The maximum atomic spin moment of crystals of space group P-43m: selecting a candidate with a desired value

Which of 8 crystals of space group P-43m has a maximum atomic spin moment of 7.018 μB, to within 0.200 μB? To answer this, the maximum atomic spin moment is calculated with r2SCAN in the unnamed plane-wave code for one candidate at a time. Previous calculations supply the following values of the mean nearest-neighbour distance for the candidates.

```
candidate    mean nearest-neighbour distance (Å)
FeCu3Se4                                   2.384
LaGd3Pt4Bi4                                2.924
Li3CrS4                                    2.243
La3GdPt4Bi4                                2.960
MnCd3Te4                                   2.781
FeCu3S4                                    2.246
Fe7RhRe4Si4                                2.469
Mn3CdTe4                                   2.767
```

For crystals of space group P-43m, earlier results suggest that a larger mean nearest-neighbour distance usually accompanies a larger maximum atomic spin moment, and the candidates are chosen with this in mind.

The first candidate is FeCu3S4, for which the maximum atomic spin moment comes out as 2.940 μB. This result is too low, so a crystal with a larger mean nearest-neighbour distance is taken next: MnCd3Te4, with a mean nearest-neighbour distance of 2.781 Å. It gives 4.531 μB. Since the value falls short of the target, the next candidate should have a larger mean nearest-neighbour distance. The choice falls on La3GdPt4Bi4 (2.960 Å), which gives 7.048 μB. With this value, the crystal meets the target of 7.018 μB and the search is complete after three runs.